To find the biaxial strain in the (001) plane that brings the density of Pt2Mo (Immm) to 17.228 g/cm³ (within 0.040 g/cm³), I ran a series of PBE calculations with VASP. The settings available are -1.2, 0, +1.2 and +2.4 %. No other values can be run.

The first run, at +2.4 %, gives 16.929 g/cm³.

At this point the result is too low. The physics helps here: stretching a crystal usually lowers its density. So 0 % is the sensible next step, and it returns 17.494 g/cm³.

Fitting a straight line to the last two runs suggests +1.1 %. The closest setting on offer is +1.2 %, and the result is 17.212 g/cm³.

The result is within the tolerance around the target, which ends the search after three runs.